Sought: the biaxial strain in the (001) plane at which SiGe4 (Imma) has a strain normal to the plane of -1.1 %, within 0.2 %. Calculated with PET-OMat-S in UPET. No settings other than -3, -1.5, +1.5 and +3 % are available for runs.

Starting at +3 % gives -2.3 %. The current value is too low. It is known that a crystal that is stretched in a plane usually gets thinner across it. The next setting is therefore +1.5 %, giving -1.1 %. That is close enough to the target, so the search stops here.